Target mean nearest-neighbour distance of Cs4Au7Sn2 (R-3m): search over share of Cs replaced by Rb

Sought: the share of Cs replaced by Rb that gives Cs4Au7Sn2 (R-3m) a mean nearest-neighbour distance of 2.9713 Å, within 0.0020 Å. All runs were made with PBEsol in CP2K. No settings other than 0, 25, 50, 75 and 100 % were considered in the calculations.

The search is started at 100 %, where 2.9487 Å is obtained. The extreme setting used first gave too low a value. Consequently, only the settings on one side were left to be tried, and the run with 50 % followed, yielding 2.9645 Å. By a linear estimate from the last two runs, the target lies at about 28 %. The run is made at the nearest available setting, 25 %, and gives 2.9719 Å. This value lies within the tolerance, so the search was concluded after three runs.